Searching among crystals of three elements for a given maximum zone-centre phonon frequency without LO shift

Calculations with PET-OMat-S, carried out in UPET for one candidate after another, are used to find which of 10 crystals of three elements has a maximum zone-centre phonon frequency without LO shift of 154 cm⁻¹ within 20 cm⁻¹.

For every candidate the volume per atom is already known from earlier calculations. The table below collects these values.

| candidate | structure | volume per atom (Å³) |
|---|---|---|
| Sr2SmIn | Heusler | 37.41 |
| AuPd2Ge | Heusler | 16.26 |
| NbAlO4 | P-4m2 | 10.25 |
| ScVSi2 | Pmc2_1 | 15.39 |
| HfTa2C3 | Cmcm | 11.60 |
| Fe3Co2Pd | P4/mmm | 12.28 |
| Ti2AlGa | Pmmm | 15.97 |
| GaFe2P | P2_1 | 11.77 |
| SrAuAs | P6_3/mmc | 25.50 |
| BeGeP2 | I-42d | 17.74 |

Within crystals of three elements, earlier results show the maximum zone-centre phonon frequency without LO shift mostly falling as the volume per atom rises, so that a larger volume per atom points to a lower maximum zone-centre phonon frequency without LO shift. This guides the selection.

The search starts with HfTa2C3. Its maximum zone-centre phonon frequency without LO shift is 628 cm⁻¹. Above the target as it is, this result calls for a crystal with a larger volume per atom. The choice falls on Sr2SmIn, with 37.41 Å³, which gives 105 cm⁻¹. Since the value falls short of the target, the search moves to SrAuAs, whose volume per atom of 25.50 Å³ is smaller. Its result is 150 cm⁻¹. Here the target of 154 cm⁻¹ is met, and the crystal in question has been found after three runs.